**Finding the right biaxial strain in the (001) plane for a chosen in-plane stress in PdPb2 (I4/mcm)**

The task is to find the biaxial strain in the (001) plane at which PdPb2 (I4/mcm) has an in-plane stress of 0.6 GPa, within 0.1 GPa, using PBEsol calculations in GPAW. The search is confined to -1, -0.5, +0.5 and +1 %, as these are the only settings at which runs can be made.

To begin with, a calculation at -0.5 % yields -0.6 GPa. The result so far is too low, and physics points the way: more stretching needs more tensile stress. Moving accordingly to +1 % gives 1.2 GPa.

A straight line through the last two runs reaches the target at about +0.50 %. The nearest available setting is +0.5 %, which gives 0.6 GPa. That is within the tolerance, so the search ends after three runs.